This search looks for the biaxial strain in the (001) plane that brings the minimum optical phonon frequency of GaAlN2 (P-4m2) to 254.91 cm⁻¹ within 0.50 cm⁻¹, using VASP with PBE. Only the following settings are available for runs: -2, -1, 0, +1 and +2 %.

To begin, we calculate at 0 %. The result is 249.90 cm⁻¹. We are below the target, but one run does not give us a slope. At -2 %, the next run gives 244.42 cm⁻¹. A straight line through the last two runs reaches the target at about +1.8 %. The nearest available setting is +2 %, which gives 254.90 cm⁻¹. This is within the tolerance of the target, so the search stops here.

For reference, here are all of the runs from this section in the order they were made.

```
strain (%)  min. optical phonon at Γ (cm⁻¹)
0                                    249.90
-2                                   244.42
2                                    254.90
```